### Finding a target elastic constant C11 among crystals that contain sulfur

We calculate the elastic constant C11 of 15 crystals that contain sulfur one after another, with PBE in the unnamed code, until one lands within 3.00 GPa of 239.58 GPa.

Earlier calculations supply the volumes per atom listed here for all candidates.

```
candidate           volume per atom (Å³)
Pb3Te2S (P-3m1)                   32.431
Ba2MnHgS4 (P4/mmm)                30.112
RbLuSO (R3m)                      21.138
In2HgS4 (P-42m)                   27.017
KBiS2 (R-3m)                      27.877
GaInS3 (P6_3/mmc)                 21.828
CdHgS2 (P-4m2)                    26.444
Zn6TeSe4S (P3m1)                  23.950
Al2CdS4 (spinel)                  19.896
MgZn4S5 (R3m)                     20.741
Cd2SeS (R-3m)                     22.154
ScS (rock salt)                   17.747
Li6WGeS8 (P-42m)                  27.543
MgHgS2 (P-4m2)                    24.868
Zn3TeS2 (P3m1)                    23.125
```

In crystals that contain sulfur, a larger volume per atom usually comes with a lower elastic constant C11, according to earlier results. The search relies on this.

For Cd2SeS, the first candidate, the calculation gives 104.64 GPa.

Since the value is too low, we choose ScS, whose volume per atom is smaller at 17.747 Å³. Its result is 240.08 GPa.

The result matches the target of 239.58 GPa within the tolerance. This is the crystal the search looks for.